Finding the biaxial strain in its plane that gives Ge2SeS (single layer) a target band gap

This work finds, by PBE calculations with the unnamed plane-wave code, the biaxial strain in its plane for which the band gap of Ge2SeS (single layer) equals 1.38 eV to within 0.03 eV. We considered exclusively the values -1, 0, +1 and +2 %.

The first run, at 0 %, gives 1.44 eV. This is too high, and one run does not indicate the direction, so a second run at +1 % follows. It gives 1.54 eV. Linear estimation from the last two points suggests about -0.6 %, so -1 % is run next, yielding 1.28 eV. The search ends without a match. Results for -1 % and 0 %, which are adjacent settings, bracket the target of 1.38 eV, but both fall outside the tolerance. Of the two, 0 % comes closest at 1.44 eV. Linear interpolation places the target near -0.4 %.

The complete sequence of calculations is summarized in the following table, in order of execution.

```
strain (%)  band gap (eV)
0                    1.44
1                    1.54
-1                   1.28
```